### Searching among crystals of space group P6_3mc for a chosen band gap

We search 10 crystals of space group P6_3mc for one with a band gap of 0.98 eV, give or take 0.20 eV, running LDA in the unnamed code for one candidate at a time.

The table below gives the mean atomic mass, known in advance, for each candidate.

```
candidate  mean atomic mass (u)
LiBr                         43
MgO                          20
CdI2                        122
LiGeN                        31
ZnS                          49
SnS2                         61
MgS                          28
LiBH4                         4
PbI2                        154
LiF                          13
```

The choice follows a trend from earlier results: in crystals of space group P6_3mc, the mean atomic mass and band gap mostly move in opposite directions, so a higher mean atomic mass points to a smaller band gap. The calculation for MgO, our first pick, gives 3.54 eV. We need a lower value and turn to SnS2, with a higher mean atomic mass of 61 u. It returns 0.84 eV. This is the crystal we want, and the search ends.